Among 11 crystals of space group Pm, we look for a crystal whose minimum direct gap equals 5.22 eV within 0.10 eV. Each candidate is calculated in turn with HSE06@PBE in GPAW. A relaxation with PBEsol provides the crystal structures used here. The table below lists the mean atomic mass of each candidate, which is known beforehand.

```
candidate,mean atomic mass (u)
Cs2Ag4IBrCl4,87
MgZn7O8,38
HfSi2N4,42
CsNaH2O2,32
Al3InP4,40
Mg3CdHg4O8,70
K2PNO6,22
Mg2ZnCdSe4,68
ZrZnAl2N4,33
Zn2BeHgTe4,106
Y2GaBN4,39
```

In earlier results for crystals of space group Pm, the minimum direct gap is mostly smaller where the mean atomic mass is higher. This guides which candidate we examine next.

Starting with Zn2BeHgTe4, we find a minimum direct gap of 1.70 eV. To bring the value up, we select CsNaH2O2, whose mean atomic mass of 32 u is lower, and obtain 4.32 eV. Being below the target, this points to a crystal with a lower mean atomic mass, and K2PNO6, at 22 u, yields 5.26 eV. With this result, the search finds the crystal that matches the target of 5.22 eV.